## Screening crystals that contain hafnium for a given transverse speed of sound

This section searches 14 crystals that contain hafnium for one with a transverse speed of sound of 2.4 km/s within 0.1 km/s. Each candidate's transverse speed of sound is calculated in turn with MACE-MPA-0, using MACE.

Earlier calculations give the following values of volume per atom for the candidates.

```json
[
  {"candidate": "Hf2Ti3C2N3", "structure": "Imm2", "volume per atom (Å³)": 10.741},
  {"candidate": "ThHf3Pd12", "structure": "P-3m1", "volume per atom (Å³)": 16.828},
  {"candidate": "La4ZrHf2O12", "structure": "R-3", "volume per atom (Å³)": 13.899},
  {"candidate": "NaLaHf2O6", "structure": "P4/mmm", "volume per atom (Å³)": 13.839},
  {"candidate": "ZrHf5C6", "structure": "C2/m", "volume per atom (Å³)": 12.681},
  {"candidate": "HfZnCu2Se4", "structure": "I-42m", "volume per atom (Å³)": 23.672},
  {"candidate": "ZrHf3O8", "structure": "P-1", "volume per atom (Å³)": 11.896},
  {"candidate": "Hf2AlCuO6", "structure": "R3", "volume per atom (Å³)": 11.283},
  {"candidate": "SrHf2PbO6", "structure": "Pmm2", "volume per atom (Å³)": 14.430},
  {"candidate": "HfNbCN", "structure": "P3m1", "volume per atom (Å³)": 11.584},
  {"candidate": "ZrHfPtP", "structure": "P2_1/m", "volume per atom (Å³)": 17.929},
  {"candidate": "HfTi2WO8", "structure": "Imm2", "volume per atom (Å³)": 11.692},
  {"candidate": "ZrHf2SnO8", "structure": "P1", "volume per atom (Å³)": 12.029},
  {"candidate": "ZrHfTiN3", "structure": "C2/m", "volume per atom (Å³)": 11.248}
]
```

In earlier work on crystals that contain hafnium, those with a larger volume per atom were mostly found to have a lower transverse speed of sound. Candidates are picked with this in mind.

Starting with Hf2Ti3C2N3 gives a transverse speed of sound of 4.5 km/s.

This is too high, so a crystal with a larger volume per atom comes next: ZrHfPtP, whose volume per atom is 17.929 Å³. It gives 2.4 km/s.

ZrHfPtP gives 2.4 km/s, close enough to 2.4 km/s. The search took two runs.